Which of 11 crystals of space group I-4m2 has a minimum optical phonon frequency of 57.51 cm⁻¹, within 2.00 cm⁻¹? The minimum optical phonon frequency is calculated with PET-OMAD-S+D3(BJ) in UPET, one candidate at a time.

Earlier calculations give the following bulk modulus for each of the candidates.

| candidate | bulk modulus (GPa) |
|---|---|
| Zn5Te3Se2 | 58.40 |
| In5SbAs2P2 | 59.39 |
| Al5SbAs2P2 | 74.05 |
| MgZn2SeS2 | 69.14 |
| Al5As2P3 | 80.97 |
| Ga4InN5 | 175.96 |
| Al2GaSb2As | 59.55 |
| Mg4CdS5 | 60.50 |
| Ga4InP5 | 81.23 |
| Al2InSb2As | 56.91 |
| B5SbAs2P2 | 142.12 |

The search is guided by earlier results for crystals of space group I-4m2, in which those with a higher bulk modulus mostly also have a higher minimum optical phonon frequency.

For the first candidate, Mg4CdS5, the calculated minimum optical phonon frequency is 49.41 cm⁻¹. With the value too low, a candidate with a higher bulk modulus follows. Al5SbAs2P2, whose bulk modulus is 74.05 GPa, gives 57.88 cm⁻¹. This matches the target of 57.51 cm⁻¹, so the search stops with this crystal.